### Finding the biaxial strain in the (001) plane that gives CdPTe3 (C2/m) the wanted mean nearest-neighbour distance

The question is at which biaxial strain in the (001) plane the mean nearest-neighbour distance of CdPTe3 (C2/m) reaches 2.541 Å, within 0.001 Å. We answer it with PBE+D3(BJ) calculations in GPAW 26.7.0. Runs exist for 0, +1.2, +2.4 and +3.6 %. Those are the only settings we can pick from.

Our first setting is 0 %, and it gives 2.526 Å. The value so far is too low. We know that stretching a crystal usually moves its atoms apart, so the next setting should lie on the side that corrects this. That points to +1.2 %, which gives 2.531 Å. A straight line through the last two results hits the target at roughly +3.6 %. The nearest setting to that is +3.6 %, which gives 2.541 Å. That is within the tolerance, so the search ends here, after three runs.

For reference, here is every run in the order it was made.

| strain (%) | mean nearest-neighbour distance (Å) |
|---|---|
| 0 | 2.526 |
| 1.2 | 2.531 |
| 3.6 | 2.541 |